# Choosing the strain along [010] under uniaxial stress for a set density in FeNi3B2 (Fmm2)

Wanted is the strain along [010] under uniaxial stress at which the density of FeNi3B2 (Fmm2) comes to 8.061 g/cm³, give or take 0.005 g/cm³. The answer comes from calculations with PBEsol in GPAW. Results can be obtained at 0, +1, +2 and +3 % only.

The search begins at 0 %, which gives 8.171 g/cm³.

So far the value is too high. It is known that stretching a crystal usually lowers its density. This points to +1 % as the next setting. The result is 8.136 g/cm³.

Joined by a straight line, the last two runs reach the target at about +3.1 %. So the next run is at +3 %, the nearest setting available. It gives 8.064 g/cm³.

At +3 %, the value of 8.064 g/cm³ meets the target of 8.061 g/cm³.